### Which share of S replaced by Se brings the lattice parameter a of PbS (rock salt) to a set value?

The task is to find the share of S replaced by Se at which PbS (rock salt) has a lattice parameter a of 5.906 Å, within 0.010 Å. Calculations with PBEsol in VASP provide the answer. For this task, you pick your runs from 0, 25, 50, 75 and 100 % and from nothing else.

At 25 %, the first calculation yields 5.956 Å. Too high, and with only one point you cannot tell the direction. The next run, at 75 %, gives 6.057 Å. A straight line through the two latest points meets the target at roughly 0 %. At 0 %, the nearest setting, the result is 5.902 Å. At 0 % the result, 5.902 Å, lies within the tolerance. This takes three runs in total.